Among 11 crystals that contain sulfur, we look for one with a band gap of 2.433 eV within 0.100 eV, calculating candidates one at a time with PBE in FLEUR MaX-R8.1. Prior to these calculations, the structures were relaxed with PBEsol.

Known values of mean atomic mass for the candidates are given below.

| candidate | mean atomic mass (u) |
|---|---|
| Pb2TeS (P4/mmm) | 144 |
| Ca4SO3 (Pm-3m) | 30 |
| MnCdSeS (R3m) | 70 |
| Co3Ge2S2 (R-3m) | 55 |
| MgZnHg2S4 (Pmm2) | 77 |
| AlInS3 (R3c) | 48 |
| RbLaHf2S6 (P4/mmm) | 77 |
| SrLi2SnS4 (I-42m) | 44 |
| Zr2HfS6 (P-3m1) | 61 |
| MgZn2S3 (P3m1) | 42 |
| MgPbSeS (R3m) | 86 |

The choice uses the trend found earlier for crystals that contain sulfur: a higher mean atomic mass mostly comes with a smaller band gap.

MgPbSeS comes first and gives 0.771 eV.

A lower mean atomic mass should raise the result, so MgZn2S3 (42 u) is calculated next, giving 2.374 eV.

This result is within tolerance of the target, so this is the crystal sought.